Among 14 crystals of space group Amm2, one with a shear modulus of 47 GPa, within 1 GPa, is sought. Calculations use EAM in LAMMPS, one candidate per run.

Known mean nearest-neighbour distances of the candidates, from earlier calculations, are as follows.

| candidate | mean nearest-neighbour distance (Å) |
|---|---|
| Fe2CoNi2Pd3 | 2.595 |
| Fe2CoPd3 | 2.610 |
| Fe2CoNi8Pt | 2.474 |
| Fe3Ni5 | 2.494 |
| AgAu2Pt3 | 2.777 |
| CoNi3Pd2 | 2.528 |
| Fe6CoPt | 2.446 |
| Fe6CoPd | 2.473 |
| Fe2Ni4PdPt | 2.511 |
| Fe3CoNiPt | 2.505 |
| Fe6CoNi | 2.461 |
| Co4NiPd3 | 2.540 |
| Co2NiPt | 2.516 |
| Fe3CoAuPd | 2.595 |

Among crystals of space group Amm2, mean nearest-neighbour distance and shear modulus mostly move in opposite directions in earlier results: a larger mean nearest-neighbour distance goes with a lower shear modulus. The search uses this.

The first candidate is Fe2Ni4PdPt, with a shear modulus of 52 GPa.

Since the value exceeds the target, Co4NiPd3 is chosen next for its larger mean nearest-neighbour distance of 2.540 Å. Result: 53 GPa.

The rule of thumb fails for Co4NiPd3, whose result moved away from the target. The mean nearest-neighbour distance is not the sole influence. Further candidates follow. To bring the value down, a crystal with a larger mean nearest-neighbour distance is taken: Fe2CoNi2Pd3, at 2.595 Å. Its result is 50 GPa.

The result is above the target, so the next candidate has a larger mean nearest-neighbour distance: Fe2CoPd3, at 2.610 Å. It gives 47 GPa.

This crystal is the one sought. The search is complete.